Finding the pressure at which MgTi2O4 (spinel) reaches a target density

At which pressure does the density of MgTi2O4 (spinel) reach 4.141 g/cm³, within 0.010 g/cm³? We answer this with PBEsol calculations in VASP. Only a fixed set of settings can be used. These are 0, 2.5, 5 and 10 GPa.

We begin with 0 GPa and obtain 4.080 g/cm³. With the value too low, and knowing that pressure raises the density, we choose 5 GPa. This run gives 4.186 g/cm³.

A straight line through the last two runs reaches the target at about 2.9 GPa. The nearest available setting is 2.5 GPa. It gives 4.134 g/cm³. It is within the tolerance. So three runs were enough to reach the target.